# Screening films with (100) faces that contain phosphorus for a target ionisation energy

We search 12 films with (100) faces that contain phosphorus for one with an ionisation energy of 5.389 eV to within 0.050 eV, computing each candidate in turn with HSE06 in VASP. Prior relaxation of the structures used PBEsol. Previous calculations provide the following values of band gap for the candidates:

| candidate | crystal structure | film | band gap (eV) |
|---|---|---|---|
| Al6AsP4N(100) | – | 8 Å, N at the surface | 2.10 |
| GaPO4(100) | I-4 | 7.4 Å | 5.02 |
| Al3Sb2P(100) | Cmc2_1 | 12.5 Å | 1.84 |
| In3As2P(100) | Imm2 | 6.4 Å | 1.08 |
| Al3AsP2(100) | Imm2 | 7.8 Å | 2.03 |
| In5As2P3(100) | I-4m2 | 8.4 Å | 1.80 |
| In3SbP2(100) | I-4m2 | 6.5 Å | 0.66 |
| In2CuPS2(100) | I-4m2 | 8.0 Å | 0.84 |
| GaIn4As4P(100) | I-4m2 | 6.3 Å | 0.88 |
| Ga2InSb2P(100) | I-4m2 | 8.5 Å | 0.85 |
| Al3As2P(100) | I-4m2 | 4.0 Å | 2.67 |
| Al6SbAsP4(100) | – | 8 Å, Sb at the surface | 1.92 |

The choice of the next candidate follows a trend seen in earlier results for films with (100) faces that contain phosphorus: a larger band gap mostly accompanies a higher ionisation energy.

1. The search begins with In2CuPS2(100). Its calculated ionisation energy is 5.176 eV.
2. Since the value lies below the target, we choose In3As2P(100), a crystal with a larger band gap (1.08 eV). It returns 5.379 eV.

With the target of 5.389 eV met, this crystal is the one sought, found after two runs.